The share of Ge replaced by Si is varied until the volume per atom of PdPtGe2 (Pmc2_1) comes to 16.6 Å³, within 0.1 Å³. The runs use MACE-MPA-0 in MACE 0.3.16. The available settings are 0, 25, 50, 75 and 100 %, and no others can be run.

The first run, at 50 %, gives 15.8 Å³.

This is below the target, and one run cannot tell which way to move. A second run at 0 % gives 16.6 Å³.

That meets the target within the tolerance, so the search finishes with two runs.